Using vdW-DF-cx in SIESTA, we calculate the estimated Vickers hardness of 9 crystals of two elements one at a time until one comes to 57 GPa, within 1 GPa.

Before starting, we gather the volumes per atom of the candidates from earlier calculations, as shown in the table below.

| candidate | volume per atom (Å³) |
|---|---|
| SiC (P6_3mc) | 10.56 |
| BN (wurtzite) | 5.98 |
| SiC (wurtzite) | 10.56 |
| AlN (wurtzite) | 10.61 |
| Si3Ge (P-4m2) | 21.30 |
| SiC (zinc blende) | 10.57 |
| InAs (zinc blende) | 29.09 |
| GaN (wurtzite) | 11.67 |
| InP (zinc blende) | 26.11 |

To choose the next candidate, we rely on a trend seen in earlier results for crystals of two elements: a larger volume per atom mostly comes with a lower estimated Vickers hardness.

We start with GaN, which gives 16 GPa.

Since this falls short, the next candidate should have a smaller volume per atom. We take BN, with 5.98 Å³, and get 58 GPa.

With this result inside the tolerance, the search has found its crystal after two runs.